# Selecting one of the crystals that contain iron by its density

The question is which of 11 crystals that contain iron reaches a density of 5.5 g/cm³ to within 0.3 g/cm³. Candidates are calculated one after another with PBE in VASP 6.6.1. Already available for all candidates is the mean atomic mass, tabulated below.

| candidate | mean atomic mass (u) |
|---|---|
| Fe4CoPt3 (I4/mmm) | 108.44 |
| VFeCoGe (F-43m) | 59.59 |
| HfFe2 (cubic Laves) | 96.73 |
| Fe3SbO7 (R3m) | 36.48 |
| FeSi (P6_3/mmc) | 41.97 |
| Fe3Pd2Pt (P4/mmm) | 95.91 |
| FeMo6Se8 (R-3) | 84.22 |
| FeCo (WC type) | 57.39 |
| LaCrFeO4 (R3m) | 44.39 |
| FeNiPdPt (Pmmm) | 104.01 |
| MnFe4CoO8 (F-43m) | 33.23 |

For crystals that contain iron, previous results show that the density is mostly higher where the mean atomic mass is higher. The next candidate is chosen with this in mind. The calculation of Fe3Pd2Pt, as first candidate, yields 11.5 g/cm³. Too high. Moving to a lower mean atomic mass, the search takes LaCrFeO4, whose mean atomic mass is 44.39 u, and obtains 5.3 g/cm³. This is the crystal that was sought, and the search ends.